Using PET-MAD-S 1.6 in UPET, we calculate the longitudinal speed of sound of 11 crystals that contain mercury one by one until a value of 3.0 km/s, within 0.1 km/s, is found. For each candidate, the mean nearest-neighbour distance from earlier calculations is given below.

| candidate | structure | mean nearest-neighbour distance (Å) |
|---|---|---|
| ZnHgS2 | P3m1 | 2.3923 |
| Cd2Hg2TeSeS2 | Pm | 2.6144 |
| MgHgS2 | P3m1 | 2.4930 |
| Hg2SeS | P-4m2 | 2.6067 |
| Hg5Te4Se | I-4 | 2.7713 |
| Hg3Os4Si3 | C2/m | 2.5244 |
| SrHgN | P4_2/mmc | 2.3573 |
| Hg4Te3S | P-4m2 | 2.7561 |
| Hg4Te2SeS | Cm | 2.6680 |
| La3CdHg2 | P-3m1 | 3.3284 |
| Zn4HgS5 | I-4m2 | 2.3599 |

Among crystals that contain mercury, a larger mean nearest-neighbour distance mostly goes with a lower longitudinal speed of sound, according to earlier results. The search uses this trend.

For Hg4Te2SeS, the first candidate, the longitudinal speed of sound comes out as 2.8 km/s. This is below the target, so a crystal with a smaller mean nearest-neighbour distance is next: Hg2SeS, with 2.6067 Å. It gives 3.0 km/s. This crystal is therefore the one sought, found after two runs.